The question is what share of P replaced by Sb brings the lattice parameter a of LiZnP (half-Heusler) to 5.670 Å, give or take 0.030 Å. It is settled by PBEsol calculations in VASP. Calculations are limited to 0, 25, 50, 75 and 100 %.

The search begins at 50 %, which gives 5.996 Å. The value is above the target. With only one run the direction is unclear, so 25 % is tried next, giving 5.838 Å.

The last step went the right way but not far enough. Next is 0 %, which gives 5.674 Å. This lies close enough to the target of 5.670 Å, and the search stops after three runs.